## Screening sheets that contain gallium by minimum direct gap

Which of 10 sheets that contain gallium has a minimum direct gap of 1.24 eV, within 0.08 eV? We calculate the minimum direct gap for one candidate at a time, with PBE+D4 in CP2K 2026.2.

Earlier calculations give the mean nearest-neighbour distance of each candidate. The table lists them.

```
candidate,form,mean nearest-neighbour distance (Å)
Ga2TeSe,single layer,2.5100
Ga2Bi2Te2SeS3,single layer,2.6446
AlGaCl6,single layer,2.3426
GaSe,single layer,2.4619
GaTlSeS,single layer,2.5406
Ga2SeS,single layer,2.4096
GaInSeS,single layer,2.5158
Ga4TeSe2S,single layer,2.4525
GaS,2 layers,2.3419
GaN,single layer,1.8554
```

Earlier results for sheets that contain gallium show that those with a larger mean nearest-neighbour distance mostly have a smaller minimum direct gap. We use this to guide the choice.

GaSe goes first. It gives 2.15 eV. Above the target. Next comes Ga2Bi2Te2SeS3, with a larger mean nearest-neighbour distance of 2.6446 Å. It gives 0.52 eV. The linear estimate gives a mean nearest-neighbour distance of about 2.5639 Å. Of the crystals left, GaTlSeS lies nearest, at 2.5406 Å. We get 0.41 eV. Against expectation, GaTlSeS takes us further from the target. Other factors besides the mean nearest-neighbour distance matter. We keep searching. We need a higher value, so we move to a smaller mean nearest-neighbour distance. Ga2TeSe has 2.5100 Å and gives 1.24 eV. Ga2TeSe gives 1.24 eV, which meets the target of 1.24 eV. We stop after four runs.